Adjusting strain along [010] under uniaxial stress to reach a specified volume per atom in RuSe2 (Pnnm)

Target: a volume per atom of 17.95 Å³ (tolerance 0.01 Å³) for RuSe2 (Pnnm), to be reached by adjusting the strain along [010] under uniaxial stress. Method PBEsol, code GPAW. No settings other than -2.4, -1.6, -0.8 and 0 % can be run.

Starting at −2.4 % gives 17.70 Å³.

The result so far is too low, and stretching a crystal usually gives it more volume. This points to −1.6 %. Result: 17.78 Å³.

From the last two runs, a linear estimate gives roughly +0.10 %. The closest setting that can be used is 0 %. It yields 17.95 Å³.

This matches the target within tolerance. Three runs in total.